Among 9 crystals of three elements, one with a volume per atom of 20.146 Å³ ± 0.300 Å³ is to be found. rMS-RPBEl calculations in VASP 6.6.1 are made for one candidate at a time. Known values of mean atomic mass for all candidates are given in the following table.

```
candidate	mean atomic mass (u)
Ti2VC3 (Immm)	30.5
In4NiCu (P4/mmm)	96.9
CaCuO2 (P4/mmm)	33.9
SnPbO3 (R3m)	74.8
BaWO4 (I4_1/a)	64.2
MgGeO3 (Cmcm)	29.0
Sc3InN (Pm-3m)	52.7
SrCuO2 (P4/mmm)	45.8
CaPbF4 (P4/mmm)	53.9
```

Previous calculations on crystals of three elements mostly show a larger volume per atom for those with a higher mean atomic mass. The search was guided accordingly.

1. The search is started with MgGeO3. Its volume per atom is found to be 9.404 Å³.
2. With the result below the target, In4NiCu is calculated next, as its mean atomic mass of 96.9 u is higher. This yields 20.219 Å³.

This crystal matches the target of 20.146 Å³ within the tolerance and is taken as the result of the search.